The aim is to find, among 9 indium-doped crystals that contain carbon, one with a substitution energy of 3.08 eV, to within 0.10 eV. The substitution energy is calculated with PBE in GPAW, one candidate at a time.

Earlier calculations supply the distance to the site's neighbours for the candidates, tabulated here.

| candidate | crystal structure | defect | mean distance to neighbours (Å) |
|---|---|---|---|
| V2AlC | P6_3/mmc | In-doped, cell of 32 atoms | 2.8652 |
| Si6GeC | P3m1 | In-doped, cell of 32 atoms | 2.5117 |
| Si4Ge3C | P-43m | In-doped, cell of 32 atoms | 2.2951 |
| Ti3SiC2 | P6_3/mmc | In-doped, cell of 48 atoms | 2.8185 |
| SiSnC2 | R3m | In-doped, cell of 28 atoms | 2.2550 |
| SiC | I-4m2 | In-doped, +0.5% biaxial strain in the (001) plane, cell of 32 atoms | 2.1469 |
| Si5Ge3C2 | R3m | In-doped, cell of 30 atoms | 2.4946 |
| Si5SnC6 | P3m1 | In-doped, cell of 36 atoms | 2.1876 |
| GeSiC2 | P-4m2 | In-doped, cell of 32 atoms | 2.1644 |

In indium-doped crystals that contain carbon, as earlier results show, a lower substitution energy mostly accompanies a larger distance to the site's neighbours. The search uses this as a guide.

The first candidate is In-doped SiC, with a substitution energy of 4.19 eV. That is too high. The next candidate has a larger distance to the site's neighbours: In-doped Si4Ge3C (2.2951 Å), which gives 0.66 eV. A straight line through the last two results puts the target at a distance to the site's neighbours of about 2.1935 Å. Of those left, In-doped Si5SnC6 comes nearest (2.1876 Å) and gives 3.15 eV. Close enough to 3.08 eV, so this crystal is the one looked for.